The target was an ionisation energy of 6.26 eV for ZnCd3Se4 (I-42m), with a tolerance of 0.02 eV, and the setting to find was the number of layers. All runs used HSE06@PBE in GPAW 26.7.0. The structures were not relaxed in these runs, as that had already been done with PBE+D3(BJ). Runs were possible at 1, 2, 3 and 5 layers and at no other settings.

The starting point was 3 layers, and the run there gave 6.32 eV.
This was too high. With only one result I could not tell which way to move, so the second run was at 2 layers, giving 6.42 eV.
The result moved the wrong way, so the next setting was 5 layers, on the opposite side. It gave 6.26 eV.
Since that was close enough to 6.26 eV, no further runs were needed.